Runs with PBE+D3 in SIESTA are used to find the biaxial strain in the (001) plane that brings the volume per atom of Zn3Te2Se (Cmc2_1) to 27.2 Å³, within 0.1 Å³. The choice is limited to 0, +1.5, +3 and +4.5 %, since runs are possible only there.

The first run, at +3 %, gives 28.3 Å³.
So far the result is too high, and stretching a crystal usually gives it more volume. The search therefore continues with 0 %, giving 27.2 Å³.
The search therefore ends, since the result is within the tolerance.